Tuning the mean nearest-neighbour distance of Co4B3 (C2/c) through the pressure

Which pressure brings the mean nearest-neighbour distance of Co4B3 (C2/c) to 1.9622 Å, give or take 0.0020 Å? Runs with CHGNet 0.3.0 in the chgnet package settle it. The available runs cover 0, 2.5, 5, 7.5 and 10 GPa and nothing in between.

Starting from 0 GPa, the calculation gives 1.9843 Å.
The value so far is too high. Since pressure usually brings the atoms closer together, the next setting to try is 5 GPa, which gives 1.9614 Å.
At 5 GPa, with 1.9614 Å, the target of 1.9622 Å is met. The search took two runs.
By interpolation between the runs, the setting for exactly 1.9622 Å is roughly 4.83 GPa.